We seek, among 12 crystals that contain silicon, one whose formation energy is -1.5550 eV/atom within 0.0800 eV/atom, calculating the formation energy of one candidate at a time with PBEsol in VASP. For each candidate, the mean nearest-neighbour distance is already available from earlier calculations:

| candidate | structure | mean nearest-neighbour distance (Å) |
|---|---|---|
| SiGe | Ama2 | 2.378 |
| ZrNiSi4 | R-3m | 2.373 |
| WSiGe2O8 | C2 | 1.707 |
| CoNiSiGe | Pmmm | 2.455 |
| SiGe2PbO8 | P3m1 | 1.700 |
| Si2C | Pm | 1.899 |
| ZrCuSiP | P4/nmm | 2.498 |
| SiGe7 | P-43m | 2.437 |
| SiSn3O8 | P3m1 | 1.784 |
| TiSiN2 | P4/nmm | 1.889 |
| Li4Ti2SiGeO10 | P-4m2 | 1.776 |
| InSiP | R3m | 2.417 |

Among crystals that contain silicon, a larger mean nearest-neighbour distance has mostly gone with a higher formation energy in earlier results. The choice of candidate follows this trend.

The first candidate is SiGe. Its formation energy: 0.0136 eV/atom. Above the target, so the choice moves to a smaller mean nearest-neighbour distance. SiSn3O8 (1.784 Å) gives -1.6085 eV/atom. This meets the target of -1.5550 eV/atom, so the search ends with this crystal.